Finding a crystal with a given ionisation energy among films with (010) faces

Using VASP 6.6.1 with PBEsol, the ionisation energy was computed candidate by candidate to find which of 11 films with (010) faces comes to 7.55 eV within 0.10 eV. Each candidate's mean nearest-neighbour distance has been obtained in earlier calculations. The values are summarised in the following table.

```json
[
  {"candidate": "AlIn5As6(010)", "crystal structure": "Cm", "film": "12.7 Å", "mean nearest-neighbour distance (Å)": 2.561},
  {"candidate": "GaAlN2(010)", "crystal structure": "Pmc2_1", "film": "10.9 Å", "mean nearest-neighbour distance (Å)": 1.866},
  {"candidate": "Al6SbAsP4(010)", "crystal structure": "Cm", "film": "17.9 Å", "mean nearest-neighbour distance (Å)": 2.386},
  {"candidate": "Sc3AlN4(010)", "crystal structure": "C2/m", "film": "4.6 Å", "mean nearest-neighbour distance (Å)": 2.014},
  {"candidate": "Ga3InAs2P2(010)", "crystal structure": "Cm", "film": "6.0 Å", "mean nearest-neighbour distance (Å)": 2.388},
  {"candidate": "K2PdO2(010)", "crystal structure": "Immm", "film": "10.5 Å", "mean nearest-neighbour distance (Å)": 2.225},
  {"candidate": "GaInN2(010)", "crystal structure": "–", "film": "12 Å, In at the surface", "mean nearest-neighbour distance (Å)": 1.979},
  {"candidate": "IrSbTe(010)", "crystal structure": "Pca2_1", "film": "12.8 Å", "mean nearest-neighbour distance (Å)": 2.595},
  {"candidate": "Ga3SbAsP(010)", "crystal structure": "Imm2", "film": "4.1 Å", "mean nearest-neighbour distance (Å)": 2.391},
  {"candidate": "NbAlO4(010)", "crystal structure": "P2_12_12", "film": "9.9 Å", "mean nearest-neighbour distance (Å)": 1.861},
  {"candidate": "ZrTiO4(010)", "crystal structure": "P2_1/m", "film": "5.8 Å", "mean nearest-neighbour distance (Å)": 1.855}
]
```

Since, for films with (010) faces, a larger mean nearest-neighbour distance has mostly been found together with a lower ionisation energy, this trend served as a guide for the choice. Calculation starts with GaInN2(010), which gives 5.16 eV. Since the value falls short, a candidate with a smaller mean nearest-neighbour distance comes next. That is ZrTiO4(010) (1.855 Å), which gives 7.53 eV. This crystal is therefore the one sought, and the search ends here.